At which strain along a shortest lattice vector under uniaxial stress does the film height of SnPbCl4 (single layer) come to 2.96 Å? The tolerance is 0.01 Å. Runs are done with PBE in Quantum ESPRESSO. The choice is limited to 0, +1, +2 and +4 %. Runs at other settings are not possible.

At 0 %, the first calculation gives 3.00 Å. Run one was at an extreme setting. The value was above the target. Only one direction is left to search. +1 % was tried next. Result: 2.98 Å.

By a straight line through the last two results, the target lies near +2.0 %. +2 % is the closest setting available. It yields 2.96 Å. The value is within the tolerance. The target was 2.96 Å. Runs made: three runs.